**Picking one of the crystals that contain iron by its volume per atom**

Out of 10 crystals that contain iron, we wanted the one whose volume per atom is 11.58 Å³, give or take 0.07 Å³. Each candidate was calculated in turn with EAM, using LAMMPS. The table below gives the mean atomic mass of each candidate, which was known in advance.

```
candidate     structure  mean atomic mass (u)
Fe4Co              I4/m                 56.46
FeNi2Pt            P2/m                 92.08
Fe3CoNi4Pt4        Pmm2                103.46
Fe3Co              Pmma                 56.62
FeCo3Pt3Mo         Pmm2                114.23
Fe2Co3Ni3          Fmmm                 58.07
FeCo3              Pmmm                 58.16
Fe2PdPt          P4/mmm                103.30
Fe3Pt        Cu3Au type                 90.65
Fe5Cu3             R-3m                 58.73
```

Earlier results for crystals that contain iron show that those with a higher mean atomic mass mostly have a larger volume per atom. That gives a sensible way to choose which candidate to try.

1. Starting with Fe3Pt, the calculated volume per atom is 11.93 Å³.
2. That is too high, so the next candidate should have a lower mean atomic mass: Fe5Cu3, with a mean atomic mass of 58.73 u. It gives 11.89 Å³.
3. Too high, so the next choice is a crystal whose mean atomic mass is lower. That is Fe4Co, at 56.46 u, and it comes out at 11.57 Å³.

This crystal is the answer, since its result is within the tolerance of the target.